For TaNbC2 (P-6m2), we look for the pressure that brings the lattice parameter a to 3.0329 Å, within 0.0030 Å. Each run uses PBEsol in VASP 6.6.1. We can only run calculations at 0, 5, 10 and 20 GPa, so those are the settings we have to work with.

The first run, at 0 GPa, gives 3.0876 Å. Right now we are too high. Here the physics helps: pressure usually shortens the lattice parameters. That points us to 10 GPa, which gives 3.0579 Å. A straight line through the last two runs hits the target at about 18.4 GPa. The nearest setting we can use is 20 GPa, and it gives 3.0309 Å. That falls inside the tolerance around the target, and we are done after three runs.